The target is a maximum zone-centre phonon frequency without LO shift of 103.77 cm⁻¹, within 10.00 cm⁻¹, and the candidates are 13 crystals of two elements. Calculations with MACE-MPA-0 in MACE 0.3.16 are run for one of them at a time.

We already know the mean atomic mass of all candidates, as follows.

```
candidate    structure  mean atomic mass (u)
TlTe            I4/mcm                165.99
Na2Hg           I4/mcm                 82.19
SiSn               R3m                 73.40
LaBi         rock salt                173.94
Ti2Ta             Cmcm                 92.23
Fe2Ge3           P-4c2                 65.92
TaMo7             C2/m                106.57
Al7Co             Pmmm                 30.98
Au2Bi      cubic Laves                200.97
NaAu2      cubic Laves                138.98
Al2Ir            P-62m                 82.06
FeAu3             C2/m                161.69
ZrS          rock salt                 61.64
```

Among crystals of two elements, a higher mean atomic mass has mostly gone with a lower maximum zone-centre phonon frequency without LO shift in earlier results. We use this to decide which candidate to try.

1. The first candidate is Ti2Ta, and its maximum zone-centre phonon frequency without LO shift comes out as 178.42 cm⁻¹.
2. We are above the target, so we move to a higher mean atomic mass and take NaAu2 (138.98 u). The result is 174.99 cm⁻¹.
3. Since the value is too high, we pick a candidate with a higher mean atomic mass. That is LaBi, at 173.94 u, which yields 100.28 cm⁻¹.

This crystal satisfies the requirement, and we can stop after three runs.